## Looking through crystals that contain lithium for the right effective hole mass

The question was which of these 10 crystals that contain lithium reaches an effective hole mass of 1.48 mₑ, give or take 0.04 mₑ. I worked through them one by one with TPSS in VASP. The atomic positions and cells were taken from a prior PBEsol relaxation. For each candidate, the band gap is known from calculations done before:

| candidate | structure | band gap (eV) |
|---|---|---|
| Li2TaSbO6 | R3 | 3.299 |
| Li3BiO4 | Pmn2_1 | 1.514 |
| LiNb2HO6 | R3 | 3.026 |
| Li2TaNbO6 | R-3 | 2.967 |
| KLiTa2O6 | R32 | 2.649 |
| Li2NbBiO6 | R-3 | 1.597 |
| NaLiS2 | P-6m2 | 1.380 |
| Li2TaPO6 | R3 | 3.841 |
| Li3SbO4 | Pmn2_1 | 2.936 |
| LiSbSe2 | P3m1 | 0.458 |

From what we already know about crystals that contain lithium, a larger effective hole mass usually comes with a larger band gap. That guided the next pick. The first candidate was Li2TaNbO6. Its effective hole mass is 1.69 mₑ. That was too high. I tried KLiTa2O6 next, with a band gap of 2.649 eV, which is smaller, and found 1.95 mₑ. This didn't follow the rule: KLiTa2O6 took me further from the target. Evidently band gap doesn't decide everything, so I continued. To bring the value down, Li2NbBiO6 is calculated next, with a smaller band gap of 1.597 eV. It yields 1.96 mₑ. Li2NbBiO6 moved the result away from the target despite its band gap, which shows that band gap isn't the whole story. The search went on from there. To bring the value down, we take LiSbSe2, a crystal with a smaller band gap of 0.458 eV. The result is 0.08 mₑ. From a linear estimate based on the last two results, the target should be near a band gap of 1.306 eV. The closest remaining candidate is NaLiS2, at 1.380 eV, which gave 1.48 mₑ. So this one fits, and I did not need to look further.